Here is how I searched 12 films with (100) faces that contain oxygen for a work function of 4.3 eV, to within 0.2 eV. Each candidate was calculated separately with PBE in VASP.

The table below lists the mean nearest-neighbour distance of each candidate, which I took from earlier calculations.

```
candidate        crystal structure                    film  mean nearest-neighbour distance (Å)
IrWO4(100)                    Cmmm                   9.9 Å                               1.9522
Sr2PdO3(100)                  Immm                   5.4 Å                               2.1328
LaCuSbO(100)                P4/nmm                   6.1 Å                               2.4152
CrO2(100)                 P4_2/mnm                  11.1 Å                               1.8572
CeRuPO(100)                 P4/nmm                   8.0 Å                               2.2753
MgSnO2(100)                 P4/nmm                   4.7 Å                               2.0120
RhIrO4(100)                   Cmmm                  12.8 Å                               1.9661
CoPdO2(100)                   R-3m                   9.6 Å                               1.9135
Nb3W3S2O10(100)                  –  11 Å, S at the surface                               2.0468
Sr2CuO3(100)                  Immm                   7.1 Å                               2.0873
TaVO4(100)                    Cmmm                   9.9 Å                               1.9310
IrO2(100)                   rutile                   9.1 Å                               1.9704
```

From what we already know about films with (100) faces that contain oxygen, a smaller work function usually comes with a larger mean nearest-neighbour distance. That guided the next pick.

The first crystal I calculated was CeRuPO(100), which gave 3.8 eV.

As the last result was too low, the search moved to a smaller mean nearest-neighbour distance and took Sr2PdO3(100) (2.1328 Å), giving 3.3 eV.

With Sr2PdO3(100) I ended up further from the target, which the rule of thumb didn't predict. Other factors besides mean nearest-neighbour distance must matter. I kept going. As the last result was too low, the search moved to a smaller mean nearest-neighbour distance and took MgSnO2(100) (2.0120 Å), giving 4.4 eV.

So this one fits, and I did not need to look further.